Calculations with PBEsol, performed in VASP 6.6.1, are used to determine the strain along [001] under uniaxial stress at which the transverse strain of TiN (rock salt) equals -0.349 % to within 0.040 %. Within this study, a crystal can be evaluated at -3, -1.5, +1.5 and +3 % only.

The first run, at +3 %, gives -0.487 %. The result up to this point is too low. Given that a crystal that is stretched in one direction usually shrinks across it, the setting -1.5 % is examined next. It gives 0.273 %. Drawing a straight line through the two most recent points, one expects the target at roughly +2.2 %. The run at +1.5 %, the nearest available setting, gives -0.267 %. The search ends without a setting that satisfies the tolerance. Between the neighbouring settings +1.5 % and +3 % the result passes the target of -0.349 %, but neither is close enough. The best available is +1.5 %, at -0.267 %. Linear interpolation places the target at about +2.1 %.